Finding a wanted density among crystals of space group R3m that contain sulfur

In this section I look among 10 crystals of space group R3m that contain sulfur for one whose density is 6.124 g/cm³, to within 0.200 g/cm³. Each candidate was calculated in turn with optPBE-vdW, using VASP. I list here the mean atomic mass of the candidates, a quantity already available for all of them.

```
candidate	mean atomic mass (u)
CSO	20.0
ScGe2BiS5	62.2
TaNb3S8	59.7
Sn4TeSeS6	72.8
WS2	82.7
Ta3NbS8	74.4
CuCSN	30.4
TaS2	81.7
ZnS	48.7
NbS2	52.3
```

Earlier results for crystals of space group R3m that contain sulfur show that those with a higher mean atomic mass mostly have a higher density. I use this to guide the choice of the next candidate.

The first candidate is CSO, with a density of 1.538 g/cm³.

Since the value falls short of the target, the next candidate should have a higher mean atomic mass. I chose Ta3NbS8 (74.4 u) and obtained 6.063 g/cm³.

This is the crystal I was looking for, so the search ends here, after two runs.